The aim was to find which of 9 crystals that contain nitrogen had a minimum direct gap of 5.71 eV, within 0.10 eV. The minimum direct gap was calculated for one candidate at a time with TASK in GPAW. All crystal structures came from an earlier relaxation with PBEsol. The table below gives the known mean atomic mass of each candidate.

```
candidate	mean atomic mass (u)
Si5SnN8 (I-4)	27
Al3InN4 (P3m1)	31
MgHfN2 (I4_1/amd)	58
YScN2 (C2/m)	40
Ga2InN3 (I-4m2)	49
Sc2GaN3 (P-3m1)	34
SiGeSnN4 (I2_12_12_1)	39
NbN (I4_1md)	53
AlN (zinc blende)	20
```

Candidates were chosen using a trend seen in earlier results for crystals that contain nitrogen, where a higher mean atomic mass mostly came with a smaller minimum direct gap.

1. The first calculation, for Ga2InN3, gave a minimum direct gap of 1.60 eV.
2. Since the value was too low, AlN was calculated next, as its mean atomic mass of 20 u was lower. The result was 5.73 eV.

With this, the crystal matching 5.71 eV had been found, after two runs.